## A search of crystals of space group Cm for a given formation energy

Which of 14 crystals of space group Cm has a formation energy of -0.68 eV/atom, within 0.03 eV/atom? The formation energy is calculated with PBE in Quantum ESPRESSO, one candidate at a time. For each candidate, the mean nearest-neighbour distance is known from earlier calculations. The table shows these values.

| candidate | mean nearest-neighbour distance (Å) |
|---|---|
| Al2InSbAs2 | 2.545 |
| TaNb2N3 | 2.228 |
| Mo3Si5Ge | 2.608 |
| Nb2AsP3 | 2.516 |
| GeSn3O8 | 1.952 |
| ZrTa2CN2 | 2.118 |
| Cd2CuGeO4 | 2.001 |
| B4PN3 | 1.626 |
| MnCoSO | 2.007 |
| ZnGeSn2O4 | 2.055 |
| AlGa2InSe6 | 2.468 |
| ScAlIn2N4 | 2.018 |
| Sn4Se5S3 | 2.669 |
| Cu4SeSO10 | 1.712 |

The choice is guided by earlier results. For crystals of space group Cm, a larger mean nearest-neighbour distance mostly means a higher formation energy. The search begins with MnCoSO. The result is -0.74 eV/atom. Too low. Next comes ZnGeSn2O4, whose mean nearest-neighbour distance is larger at 2.055 Å. Its result is -1.16 eV/atom. ZnGeSn2O4 does not follow the rule of thumb. Its result lies further from the target. The mean nearest-neighbour distance is clearly not the only factor, and the search goes on. Since the result is too low, the next choice is Nb2AsP3, with a larger mean nearest-neighbour distance of 2.516 Å. The calculation gives -0.67 eV/atom. Its result meets the target of -0.68 eV/atom. This crystal is the answer.